WS2 (single layer) and its band gap: a scan of biaxial strain in its plane

At which biaxial strain in its plane does the band gap of WS2 (single layer) come to 1.774 eV, within 0.030 eV? Calculations with GFN1-xTB, run in tblite 0.8.0, are used to find out. The settings open to calculation are limited to -0.8, 0, +0.8 and +1.6 %.

The initial calculation, at 0 %, returns 2.159 eV.

The result exceeds the target, and a second point is needed to see which way to go. At +1.6 % the value is 1.785 eV.

That is close enough to the target of 1.774 eV, and the search stops after two runs.